The volume per atom of Ta2Co9Mo (R3m) as a function of biaxial strain in the (0001) plane

Calculations with PBEsol in VASP are used to find the biaxial strain in the (0001) plane at which the volume per atom of Ta2Co9Mo (R3m) comes to 11.48 Å³, to within 0.03 Å³. Calculations are available only at -1.6, -0.8, 0, +0.8 and +1.6 %.

A first calculation at 0 % yields 11.36 Å³. Stretching a crystal usually gives it more volume, as is known. As the value so far is too low, the search continues with +1.6 %, which produces 11.61 Å³. On a linear estimate from the last two points, the target would be met at about +0.77 %. A run at +0.8 %, the nearest setting available, gives 11.49 Å³. With this result inside the tolerance, the search is complete after three runs.

The following table gives all runs in the order in which they were made.

```
strain (%)  volume per atom (Å³)
0                          11.36
1.6                        11.61
0.8                        11.49
```